To find a crystal among 10 crystals of space group C2/m whose formation energy equals -2.822 eV/atom within 0.100 eV/atom, we calculated the formation energy candidate by candidate using MACE-MPA-0 in MACE 0.3.16.

For each candidate, the mean nearest-neighbour distance obtained in earlier calculations is given in the table below.

| candidate | mean nearest-neighbour distance (Å) |
|---|---|
| ZrSi3O8 | 1.82 |
| SiGeSn2 | 2.53 |
| ZnCd5O6 | 2.30 |
| ZnAl4CdO8 | 1.89 |
| ScInSi2O7 | 1.73 |
| ReMo4 | 2.71 |
| CoWMo2 | 2.61 |
| Hf4CuAg | 2.90 |
| KSb2 | 3.12 |
| Pb6SeS5 | 3.00 |

The choice of candidates was guided by earlier results for crystals of space group C2/m, in which a larger mean nearest-neighbour distance mostly goes together with a higher formation energy.

We began with KSb2, for which the calculation yields -0.273 eV/atom. As the value lies above the target, the search continued with ZnCd5O6, which has a smaller mean nearest-neighbour distance of 2.30 Å and gives -1.175 eV/atom. This is above the target, so we turned to a crystal with a smaller mean nearest-neighbour distance, namely ScInSi2O7 (1.73 Å), which gives -2.869 eV/atom. The crystal thus meets the target of -2.822 eV/atom within the tolerance and is the one the search was aimed at.